The aim is to identify one of 14 crystals of two elements with an effective hole mass of 0.683 mₑ, accurate to 0.030 mₑ, and r2SCAN calculations in GPAW are carried out candidate by candidate.

Previous calculations have established the minimum direct gap for each candidate, and the table that follows gathers these results.

```
candidate           minimum direct gap (eV)
Li3P (P6_3/mmc)                         2.6
CdS (zinc blende)                       1.5
ZrO2 (fluorite)                         4.3
AlAs (wurtzite)                         2.3
Ge2O3 (P2_1/c)                          2.2
LiBr (rock salt)                        5.8
Si11Sn (C2)                             0.8
BeTe (zinc blende)                      4.0
TiO2 (fluorite)                         2.2
Ru2Ge3 (P-4c2)                          0.4
Ag2S (Pn-3m)                            1.9
Sb2O3 (Fdd2)                            3.5
Si5Sn3 (P-43m)                          0.8
In3Ru (P4_2/mnm)                        0.8
```

For crystals of two elements, earlier results show that the minimum direct gap and the effective hole mass mostly rise together, with a larger minimum direct gap usually coinciding with a larger effective hole mass, and the search made use of this. Calculated first, TiO2 has an effective hole mass of 0.573 mₑ. As the result falls short of the target, the search turns to a crystal with a larger minimum direct gap, namely AlAs (2.3 eV), and obtains 0.336 mₑ. Contrary to the guiding rule, the result for AlAs lies further from the target, so factors other than the minimum direct gap also play a part. Since the target is undershot, the next candidate is Sb2O3, whose minimum direct gap is larger at 3.5 eV, and it returns 1.054 mₑ. A straight line through the last two points indicates a minimum direct gap of about 2.9 eV, and Li3P, whose minimum direct gap of 2.6 eV is the nearest among the rest, returns 0.664 mₑ. This value matches the target of 0.683 mₑ within the tolerance, so this crystal is the one sought.